The question here is at which pressure the lattice parameter a of Na2YAuCl6 (Fm-3m) reaches 10.39 Å, within 0.02 Å. We'll answer it with optB88-vdW calculations in CP2K. The runs are limited to 0, 2, 4 and 6 GPa, with nothing in between.

The first run, at 0 GPa, gives 10.57 Å. The value so far is too high, and we know that pressure usually shortens the lattice parameters. That points us to 2 GPa, which gives 10.38 Å. That's within the tolerance of the target, so we can stop here. Interpolated between the runs, the setting for exactly 10.39 Å would be around 1.89 GPa.